The task is to find, among 11 films that contain potassium, a crystal whose ionisation energy is 3.249 eV, within 0.100 eV. Each candidate is calculated in turn with PBEsol as implemented in VASP. Earlier calculations provide the band gap for every candidate. These values are collected below.

```
candidate,crystal structure,film,band gap (eV)
KSbS2(001),C2/c,11.7 Å,1.2
K3Sb(0001),P6_3/mmc,10.7 Å,0.5
K2S(111),antifluorite,4.2 Å,2.0
K3AuGe4(100),Pmmn,16.4 Å,0.2
KClO3(010),P2_1/m,8.4 Å,5.1
RbK2Cl3(110),I4/mmm,6.3 Å,4.9
KF(110),–,"11 Å, K at the surface",4.8
RbKS3(100),Cmc2_1,7.4 Å,1.7
K4PdPt(11-20),R-3m,10.7 Å,0.9
KIO3(100),P2_1/m,8.3 Å,3.5
CsKS(110),half-Heusler,10.9 Å,1.8
```

Among films that contain potassium, a larger band gap has mostly gone together with a higher ionisation energy in earlier results, and the choice of candidates is guided by this. The first candidate is KF(110), with an ionisation energy of 5.610 eV. The value exceeds the target, so we turn to a smaller band gap and calculate K2S(111) (2.0 eV), which yields 3.183 eV. This value agrees with the target of 3.249 eV within the tolerance, so this crystal is the one looked for.